Screening crystals of space group I-4m2 that contain phosphorus for a given effective hole mass

Problem: which of 8 crystals of space group I-4m2 that contain phosphorus has an effective hole mass of 0.31 mₑ within 0.01 mₑ? The effective hole mass is calculated one candidate at a time with LAK in VASP.

Earlier calculations give the following values of band gap for the candidates.

| candidate | band gap (eV) |
|---|---|
| Ga2BP3 | 1.28 |
| Al5As2P3 | 2.20 |
| Al5As4P | 2.18 |
| In2BP3 | 0.86 |
| Al3As2P | 2.20 |
| In3As2P | 0.57 |
| Ga2In3P5 | 1.61 |
| In5AsP4 | 1.07 |

In earlier results for crystals of space group I-4m2 that contain phosphorus, the effective hole mass mostly rises with the band gap: a larger band gap goes with a larger effective hole mass. The candidates are chosen accordingly. Run 1: Al5As2P3, 0.37 mₑ. Since the value lies above the target, Al5As4P is chosen for its smaller band gap of 2.18 eV. It yields 0.30 mₑ. This crystal is the one sought, and the search ends after two runs.